Sought: the pressure at which BaZrAl2O6 (P4/mmm) has a volume per atom of 10.1 Å³, within 0.1 Å³. Calculations with rigid-ion Morse in LAMMPS 22 Jul 2025. Calculations can be run at 0, 2.5, 5 and 10 GPa and at no other settings.

The first run, at 0 GPa, gives 10.6 Å³. As pressure lowers the volume per atom, a value that is too high points to 5 GPa. That run gives 10.3 Å³. The last two runs, joined by a straight line, put the target near 8.3 GPa. At 10 GPa, the closest setting available: 10.1 Å³. That matches 10.1 Å³ within tolerance, and the search stops here, after three runs.